Using EAM in LAMMPS 22 Jul 2025, the volume per atom of Al5Ni (C2/m) is calculated at several values of the biaxial strain in the (001) plane until it comes to 15.43 Å³, within 0.04 Å³. The calculations are limited to 0, +1.5, +3 and +4.5 %, and no other settings are possible.

Run 1 is at 0 %. It gives 14.59 Å³. Current value: too low. Because stretching a crystal usually gives it more volume, the search moves toward +1.5 %. Result: 14.87 Å³. A straight line through the last two runs reaches the target at about +4.5 %. The nearest available setting is +4.5 %, which gives 15.44 Å³. That is close enough to the target 15.43 Å³, and the search ends after three runs.

All runs from this search are collected below in the order they were carried out.

| strain (%) | volume per atom (Å³) |
|---|---|
| 0 | 14.59 |
| 1.5 | 14.87 |
| 4.5 | 15.44 |